Calculations with LDA in VASP determine the strain along [1-100] under uniaxial stress at which the volume per atom of Ba2PCl (R-3m) comes to 32.88 Å³, within 0.02 Å³. Calculations are available only at 0, +1.5, +3 and +4.5 %.

A first run at 0 % yields 32.60 Å³. The value so far is too low. Since stretching a crystal usually gives it more volume, the next setting is +3 %, which gives 32.88 Å³. The target 32.88 Å³ is met within the tolerance, which ends the search after two runs.